Among 9 films with (010) faces that contain carbon, one with an electron affinity of 3.579 eV, within 0.100 eV, is sought. The electron affinity is calculated for one candidate after another with PBEsol in Quantum ESPRESSO.

The candidates are listed below together with their band gap, taken from earlier calculations.

| candidate | crystal structure | film | band gap (eV) |
|---|---|---|---|
| KCSN(010) | Pbcm | 16.4 Å | 4.0 |
| CaC2(010) | C2/c | 4.1 Å | 3.3 |
| LaCO(010) | C2/m | 4.0 Å | 3.5 |
| LiC(010) | Immm | 12.0 Å | 2.6 |
| Si3Ge4C(010) | Cm | 3.8 Å | 0.5 |
| Si6Ge3C(010) | Cm | 7.5 Å | 0.2 |
| Al4CO4(010) | Cmc2_1 | 8.6 Å | 0.6 |
| Si4GeC(010) | Imm2 | 3.6 Å | 0.2 |
| KLaC2O6(010) | Cm | 10.4 Å | 4.2 |

Among films with (010) faces that contain carbon, a smaller electron affinity is mostly seen where the band gap is larger, according to earlier results. This guides the selection.

For KLaC2O6(010), taken first, the electron affinity is found to be 2.034 eV. Too low a value is obtained, so the search moves to a smaller band gap. For LiC(010), with 2.6 eV, the result is 3.619 eV. This crystal is therefore the one sought, and the search is ended.